## Solution: picking one of the crystals of the CdI2 type that contain bromine with a set band gap

Sought is a crystal among 9 crystals of the CdI2 type that contain bromine whose band gap lies within 0.09 eV of 1.86 eV. Calculations use rev-vdW-DF2 in VASP, one candidate after another. Known mean nearest-neighbour distances of the candidates, from earlier calculations, are listed below.

| candidate | mean nearest-neighbour distance (Å) |
|---|---|
| CuBr2 | 2.5785 |
| CrBr2 | 2.6447 |
| FeBr2 | 2.6021 |
| SnBr2 | 3.0129 |
| MgBr2 | 2.6805 |
| CoBr2 | 2.5651 |
| PbBr2 | 3.0581 |
| NiBr2 | 2.5335 |
| MnBr2 | 2.6830 |

Since earlier results for crystals of the CdI2 type that contain bromine mostly pair a larger mean nearest-neighbour distance with a larger band gap, this trend directs the search.

The first candidate is MnBr2, with a band gap of 1.26 eV. The result lies below the target, so SnBr2, whose mean nearest-neighbour distance is larger at 3.0129 Å, is tried. It gives 1.80 eV. Since this result meets the target within the tolerance, this crystal is the answer.